The in-plane stress of ZnS (zinc blende) depends on the biaxial strain in the (110) plane. Runs with PET-OMat-S in UPET are used to find where it comes to 1.066 GPa, within 0.200 GPa. Runs can only be done at -1.5, -0.75, +0.75 and +1.5 %. Nothing in between is available.

A first run at −0.75 % gives a value of −1.025 GPa.

We know that more stretching needs more tensile stress. With the value so far too low, the next setting to try is +0.75 %. It gives 1.016 GPa.

The target of 1.066 GPa is met within the tolerance, and the search finishes after two runs.